The task is to find which of 13 crystals that contain germanium has a Young's modulus of 274.9 GPa, within 10.0 GPa. The Young's modulus is calculated for one candidate at a time, with PBEsol in CP2K 2026.2. The table below shows the volume per atom for each candidate. These values come from earlier calculations.

```
candidate                  volume per atom (Å³)
GeSnTeSe (P4/mmm)                          27.7
Si3Ge (Fmm2)                               22.3
Ge7Te6Se (R3)                              26.7
SiGeO4 (Cmmm)                               8.8
Si11Ge3 (R3m)                              20.9
Ge3N4 (I-43d)                              11.6
GeSnPCl (R3m)                              23.5
BaGeO3 (cubic perovskite)                  12.3
HfGeO4 (P2_1/c)                            11.0
GePbTeSe (P4/mmm)                          28.8
Ca2SiGeO6 (Fm-3m)                          10.0
SiGeSe2S2 (C2)                             24.6
SiGe (P3m1)                                21.8
```

Among crystals that contain germanium, a larger volume per atom mostly goes with a lower Young's modulus. Earlier results show this. The choice of candidate follows from it.

SiGeSe2S2 is calculated first. Its Young's modulus is 37.4 GPa.

That is too low. The next candidate has a smaller volume per atom. It is SiGeO4, with a volume per atom of 8.8 Å³. It gives 379.0 GPa.

Linear estimate: the target lies at a volume per atom of about 13.6 Å³. Among those left, BaGeO3 is closest, with 12.3 Å³. It gives 269.0 GPa.

This is the crystal sought. The search is complete.